To find a band gap of 3.6 eV, within 0.1 eV, among 10 crystals that contain gallium, we evaluate the candidates one at a time with PBE in VASP 6.6.1. Previous calculations fix the volume per atom of every candidate. The table below gathers these results.

| candidate | volume per atom (Å³) |
|---|---|
| Mg14ZnGa (Amm2) | 21.791 |
| AlGa5Sb5N (Cm) | 26.488 |
| GaBAs2 (R3m) | 18.670 |
| Al5GaN6 (P31m) | 10.818 |
| Ga4As3N (P-43m) | 20.257 |
| Y3GaO6 (R3) | 13.431 |
| GaInTe2 (P4/mmm) | 28.700 |
| Zn2GaIn3O8 (R-3m) | 12.656 |
| Ga7AsN6 (R3m) | 13.132 |
| Al2Ga5InN8 (Cm) | 11.967 |

Earlier results for crystals that contain gallium show that those with a larger volume per atom mostly have a smaller band gap, and this guides the choice of the next candidate. For the first candidate, GaInTe2, the calculation gives 0.0 eV. The value lies below the target, and Ga7AsN6, with a smaller volume per atom of 13.132 Å³, comes next. The calculation yields 0.0 eV. That is too low, so the next candidate has a smaller volume per atom: Al5GaN6, at 10.818 Å³. It gives 3.6 eV. The search therefore ends with this crystal, after three runs.